**Search over biaxial strain in the (001) plane for a target in-plane stress of HfSiSn2O8 (Pmmm)**

I searched for the biaxial strain in the (001) plane that gave HfSiSn2O8 (Pmmm) an in-plane stress of −6.8 GPa within 1.0 GPa, calculating each setting with PBEsol in VASP 6.6.1. The set of settings open to calculation was -2, -1, +1 and +2 %, and nothing else.

At −2 %, the first result was −13.5 GPa. With the result too low, I used the fact that more stretching needs more tensile stress to pick the side of the next step. +1 % gave 5.7 GPa. Drawing a straight line through the last two results put the target at roughly −1.0 %, so I ran the closest available setting, −1 %. It gave −6.4 GPa. That matched the target of −6.8 GPa within the tolerance, so I stopped.